**Determination of the pressure at which SiPbC2 (Pmm2) attains a specified density**

The task is to find the pressure at which SiPbC2 (Pmm2) has a density of 7.011 g/cm³, to within 0.010 g/cm³. The answer is sought through r2SCAN+rVV10 calculations in VASP 6.6.1. Calculations are available at the following settings only: 0, 0.5, 1, 1.5 and 2 GPa.

The initial run is made at 0 GPa and gives 6.867 g/cm³.

It is known that pressure raises the density. With the current value too low, the appropriate next setting is therefore 1 GPa, giving 7.007 g/cm³.

The result meets the target within the tolerance, and the search stops here, after two runs.